Which of 11 crystals that contain indium has a minimum optical phonon frequency of 19 cm⁻¹, within 4 cm⁻¹? This is found by calculations with PET-OMAD-S+D3(BJ) in UPET, one candidate at a time.

For each candidate, bulk modulus has already been calculated. The results are given in the table.

\begin{tabular}{lr}
\hline
candidate & bulk modulus (GPa) \\
\hline
In2AsP (P3m1) & 64 \\
LiInW2O8 (P2) & 117 \\
YScInN3 (Imm2) & 185 \\
Sc2AlInN4 (Cm) & 204 \\
Al2InSbAs2 (I-4m2) & 61 \\
In2BN3 (Cmc2\_1) & 194 \\
YInB2N4 (R3m) & 89 \\
YSc2InN4 (Cmmm) & 194 \\
In5SbAs2P2 (I-4m2) & 59 \\
Al3In5P4N4 (P3m1) & 101 \\
Al2Ga5InS8 (P3m1) & 42 \\
\hline
\end{tabular}

The choice is guided by earlier results for crystals that contain indium. In these, a higher bulk modulus mostly went with a higher minimum optical phonon frequency.

The search begins with In2BN3. It gives 107 cm⁻¹.

This is too high. So a crystal with a lower bulk modulus is taken next: YInB2N4, with 89 GPa. It gives 69 cm⁻¹.

Too high a value is found. Next comes Al2Ga5InS8, whose bulk modulus is lower, at 42 GPa. The result is 18 cm⁻¹.

The crystal sought has therefore been found.